**Tuning the density of Ba2ZrTiO6 (P4/mmm) through the strain along [110] under uniaxial stress**

Which strain along [110] under uniaxial stress brings the density of Ba2ZrTiO6 (P4/mmm) to 6.183 g/cm³, within 0.006 g/cm³? PET-MAD-S 1.6 calculations in UPET 0.3.1 give the answer. We can run at -2, -1, 0, +1 and +2 % only.

Starting at 0 % gives 6.123 g/cm³.

The current result is too low. This points to -2 %, because stretching a crystal usually lowers its density, and the run at -2 % gives 6.186 g/cm³.

This meets the target of 6.183 g/cm³ within tolerance, and no further runs are needed.